The question here was which of the 10 crystals of space group R3m reaches an elastic constant C44 of 27.57 GPa to within 1.00 GPa. I used PBE in VASP and calculated the candidates one after the other. From earlier calculations, I already knew the volume per atom of each candidate. These values are listed here:

```
candidate   volume per atom (Å³)
AlBSbP                    19.844
Si6SnC                    19.067
Ge4Te3S                   26.903
Ga5SbAs2P2                23.746
SrCaNCl                   21.416
GaBSbP                    19.676
InBSbP                    22.345
AlGaSbP                   25.474
ScAlO3                    10.647
SrMgTeSe                  28.851
```

Among crystals of space group R3m, a larger volume per atom mostly goes with a lower elastic constant C44, according to earlier results. This helped me decide which candidate to try.

The search started with Ga5SbAs2P2, whose elastic constant C44 turned out to be 34.22 GPa. Since the result was above the target, I moved to a larger volume per atom and tried AlGaSbP (25.474 Å³), which gave 31.57 GPa. A straight line through the last two results puts the target at a volume per atom of about 28.082 Å³. Of the candidates left, SrMgTeSe (28.851 Å³) comes nearest, and it gave 24.57 GPa. The straight line through the two most recent results meets the target at a volume per atom of about 27.404 Å³. The nearest candidate still left was Ge4Te3S (26.903 Å³), which gave 27.83 GPa. That meets the target of 27.57 GPa within the tolerance, so this is the crystal I wanted, found after four runs.